Finding the biaxial strain in the (001) plane at which BaTiO3 (Amm2) reaches a target volume per atom

This section determines which biaxial strain in the (001) plane brings the volume per atom of BaTiO3 (Amm2) to 12.59 Å³ within 0.03 Å³, using LDA in GPAW 26.7.0. Calculations are available only at 0, +1, +2 and +3 %.

Beginning at +2 %, the calculation returns 12.76 Å³.

So far the value is too high. It is known that stretching a crystal usually gives it more volume. The next run accordingly used +1 % and obtained 12.57 Å³. This meets the target 12.59 Å³ within the tolerance, and no further run is needed.